Pressure required for a given minimum direct gap of Au2S (Pn-3m)

At which pressure does the minimum direct gap of Au2S (Pn-3m) equal 2.835 eV, within 0.020 eV? HSE06 calculations in VASP are used to answer this. Structural relaxation had been carried out beforehand with PBEsol. Runs are available at 0, 1.5, 3 and 6 GPa and at no intermediate or further settings.

Starting at 0 GPa, the calculated value is 2.933 eV. The first run used a setting at one end of the available range, and the result was too high. Only settings on one side are therefore left, and 3 GPa was run next. It gave 2.755 eV.

A linear estimate from the last two results gives about 1.7 GPa. The closest setting that can be used is 1.5 GPa, and it gives 2.841 eV. Since this is close enough to 2.835 eV, the search is complete.